# Finding a crystal with the wanted maximum instantaneous d-shell moment among crystals of space group Amm2

Among 10 crystals of space group Amm2, we look for a maximum instantaneous d-shell moment of 1.574 μB, within 0.020 μB. One candidate at a time, PBEsol+DMFT calculations in w2dynamics 1.1.5 on the bands of Quantum ESPRESSO 7.5 give the maximum instantaneous d-shell moment. A relaxation with r2SCAN provides the crystal structures for these calculations. The calculations assume a paramagnet at 600 K.

We start from the maximum lasting d-shell moment of each candidate, which earlier calculations provide. These values appear in the table below.

| candidate | max. lasting moment of a d shell (μB) |
|---|---|
| Ta2NbN3 | 0.00 |
| Nb3CN2 | 0.04 |
| CrCo5 | 0.53 |
| V2Co4SiGe3 | 2.07 |
| NbW2CN2 | 0.03 |
| TiTaAl4 | 0.10 |
| Mn3Al2Re | 0.58 |
| Nb2WCN2 | 0.00 |
| Ti2Pd3MoGe3 | 0.30 |
| Hf2TiTaN2 | 0.07 |

Earlier results for crystals of space group Amm2 suggest a rule of thumb. If the maximum lasting d-shell moment is larger, the maximum instantaneous d-shell moment is mostly larger as well, and this steers the search.

First comes V2Co4SiGe3, with a result of 2.692 μB. The result is too high. Next comes TiTaAl4, whose maximum lasting d-shell moment is smaller at 0.10 μB, and it yields 1.639 μB. This is too high, so we move to a crystal with a smaller maximum lasting d-shell moment: Ta2NbN3, with 0.00 μB. It gives 1.569 μB. Ta2NbN3 meets the target with 1.569 μB, after three runs.